Searching among films with (100) faces that contain fluorine for a given electron affinity

Calculations with HSE06@PBE in GPAW 26.7.0 are used to search 10 films with (100) faces that contain fluorine for one whose electron affinity comes to 0.980 eV, allowing a deviation of 0.200 eV, with one candidate calculated at a time. The geometries were not relaxed anew here, but taken from an earlier relaxation with PBEsol.

As a starting point, the table below collects the band gap of each candidate, as obtained in earlier calculations.

\begin{tabular}{lrrr}
\hline
candidate & crystal structure & film & band gap (eV) \\
\hline
BaCdPF(100) & P4/nmm & 8.6 Å & 1.818 \\
CaHgF4(100) & Cmmm & 10.9 Å & 3.861 \\
CaCdF4(100) & C2/m & 18.7 Å & 6.465 \\
SrCa2F6(100) & I4/mmm & 7.8 Å & 7.636 \\
PdF4(100) & I4\_1md & 6.6 Å & 1.322 \\
PbClF(100) & P4/nmm & 6.1 Å & 4.341 \\
MgCdF4(100) & Cmmm & 13.9 Å & 5.184 \\
SrBrF(100) & P4/nmm & 4.2 Å & 5.928 \\
CsHF2(100) & I4/mcm & 9.2 Å & 8.340 \\
SrCdSbF(100) & P4/nmm & 4.4 Å & 0.889 \\
\hline
\end{tabular}

Earlier results for films with (100) faces that contain fluorine show that those with a larger band gap mostly have a smaller electron affinity, and this trend guides the choice of candidates.

The first crystal calculated is CaCdF4(100), which gives 3.245 eV. The result is too high, so a candidate with a larger band gap is needed, and CsHF2(100), at 8.340 eV, gives 0.887 eV. CsHF2(100) meets the target with 0.887 eV, and the search ends after two runs.